This search looks for the thickness of a film with (111) faces that brings the electron affinity of CaCl2 (fluorite) to 1.819 eV within 0.007 eV. All runs use HSE06@PBE in GPAW. As input, the calculations used structures previously relaxed with r2SCAN. The available settings are 3.8, 7.6, 11.5 and 15.3 Å, and runs at settings in between are not possible.

The first run, at 3.8 Å, gives 2.030 eV. Starting from an end setting gave a result that is too high. The search therefore proceeds in the one direction left open, to 11.5 Å, where the result is 1.835 eV. Next comes 15.3 Å, further along the same direction, because the last step was too small. The result is 1.817 eV. With this result inside the tolerance, no further runs are needed.